Among 8 crystals of two elements, we look for one whose volume per atom equals 23.4 Å³ within 0.7 Å³. The unnamed code calculates the volume per atom at the PBE level for one candidate at a time. The table below lists the known mean atomic mass of each candidate.

| candidate | structure | mean atomic mass (u) |
|---|---|---|
| GeCl3 | ReO3 type | 45 |
| Cd6Te | P-31m | 115 |
| GaH6 | P-62m | 11 |
| Ba2C | antifluorite | 96 |
| SiCl | rock salt | 32 |
| Si2S | P6_3/mmc | 29 |
| CoSi2 | P4/mmm | 38 |
| CuH2 | P4bm | 22 |

Within crystals of two elements, a higher mean atomic mass mostly means a larger volume per atom, as earlier results show. This trend steers the selection.

Starting with GeCl3, we obtain 29.6 Å³.

Too high. The next choice is GaH6, with a lower mean atomic mass of 11 u, and it returns 11.1 Å³.

From the last two results, a linear estimate gives a mean atomic mass of about 34 u. The closest candidate left is SiCl (32 u), which gives 23.4 Å³.

This crystal fits the target of 23.4 Å³, and the search stops here.